Here, 12 crystals that contain arsenic are candidates for a band gap of 0.313 eV, with a tolerance of 0.050 eV. Their band gaps are calculated singly with r2SCAN, run in VASP, until one fits. Earlier calculations provide the mean nearest-neighbour distance of each candidate, as listed below.

```
candidate,structure,mean nearest-neighbour distance (Å)
CdAs2,Pna2_1,2.48
BAsO4,I-4,1.51
Ga2BAs3,P3m1,2.26
AlInAs2,P-3m1,2.70
GaInAs2,P4/mmm,2.79
Ga3InAsP3,Cm,2.39
Ga3SbAs2,I-4m2,2.50
ZnSnAs2,I-42d,2.51
Ga2In2AsP3,Amm2,2.44
Al2Ga5InAs8,Cm,2.46
In8As5P3,Amm2,2.59
GaIn5SbAs5,P3m1,2.61
```

The choice of candidates is guided by a trend seen in earlier results for crystals that contain arsenic, in which a larger mean nearest-neighbour distance is mostly accompanied by a smaller band gap. Calculated first, Ga3SbAs2 has a band gap of 0.424 eV. Too high, then. Moving to a larger mean nearest-neighbour distance leads to ZnSnAs2 (2.51 Å), for which the calculation returns 0.327 eV. The result identifies this crystal as the one sought, which concludes the search.